# Band gap of Cs2Zn2Br3Cl3 (P-6m2) as a function of biaxial strain in the (10-10) plane

We seek the biaxial strain in the (10-10) plane that brings the band gap of Cs2Zn2Br3Cl3 (P-6m2) to 3.514 eV, within 0.001 eV, using PBE calculations in Quantum ESPRESSO 7.5. Restriction: the setting is limited to -1.2, 0, +1.2 and +2.4 %.

The first run is at +2.4 % and gives 3.377 eV. The starting setting was at one end of the range, and it fell short. Hence only settings on the opposite side are left, and +1.2 % is tried next, giving 3.446 eV. Estimate (straight line, last two runs): 0.0 %. Available setting closest to it: 0 %, with 3.511 eV. Since the last step did not go far enough, the next run is further on, at -1.2 %. Result: 3.514 eV. This is within the tolerance, and the search ends.